For SnS2 (CdI2 type) I looked for the biaxial strain in the (0001) plane that gives a minimum direct gap of 1.17 eV, accepting a deviation of up to 0.03 eV. The calculations were done with LDA in FLEUR. The crystal structures were relaxed beforehand with PBE+D3(BJ). My runs are limited to -1, -0.5, 0, +0.5 and +1 %.

Starting point: 0 %, with a result of 1.42 eV. Too high. A single run gives no direction, so I added a run at -1 % and got 1.68 eV.

The straight line through the last two results meets the target at about +0.96 %. At +1 %, the closest setting, the result is 1.17 eV. This is close enough to the target of 1.17 eV, and the search ends after three runs.